Among 12 crystals that contain tin, the aim is a maximum zone-centre phonon frequency without LO shift of 701 cm⁻¹ within 20 cm⁻¹. Candidates are calculated one after another with SevenNet-0 in SevenNet. The table below lists the bulk modulus of each candidate, taken from earlier calculations.

```
candidate,structure,bulk modulus (GPa)
Si4GeSnN8,Pm,176
Ge3SnTe3Se,Cm,30
NiPdSn2,P-3m1,107
Si2Ge3Sn,Imm2,56
ZrHfSn2O6,R3m,94
Sr2IrSnO6,P4/mmm,145
MgZnSn2O6,R3,143
Cu2AgSn,Amm2,98
Si5GeSn2,P-42m,65
Ti5SnP6,C2/m,100
SiGeSn2O8,P2,205
ScMn3Fe3Sn6,P6mm,94
```

In earlier results for crystals that contain tin, those with a higher bulk modulus were mostly the ones with a higher maximum zone-centre phonon frequency without LO shift. This is used to pick the next candidate.

1. First comes Ti5SnP6, whose maximum zone-centre phonon frequency without LO shift comes out as 324 cm⁻¹.
2. For Si4GeSnN8, chosen for its higher bulk modulus of 176 GPa after a result that was too low, the calculation gives 1001 cm⁻¹.
3. Next is MgZnSn2O6, with a bulk modulus of 143 GPa, closest among the remaining candidates to the estimate of 142 GPa from a straight line through the last two results. It gives 585 cm⁻¹.
4. A straight line through the last two results puts the target at a bulk modulus of about 152 GPa. Of the candidates left, Sr2IrSnO6 comes nearest (145 GPa), and it gives 710 cm⁻¹.

The target of 701 cm⁻¹ is met within the tolerance by this crystal, and no further candidates are needed.